Target: a volume per atom of 13.01 Å³ ± 0.05 Å³ for CoSi2 (Fm-3m). The setting varied is biaxial strain in the plane normal to [111], and each run is an r2SCAN calculation in the unnamed plane-wave code. The available settings are limited to -0.75, 0, +2.93 and +4.58 %.

Starting at 0 %, the value obtained is 12.51 Å³. The value so far is too low. Since stretching a crystal usually gives it more volume, the next run used +2.93 %, which gave 13.00 Å³. The result falls within the tolerance, which completes the search.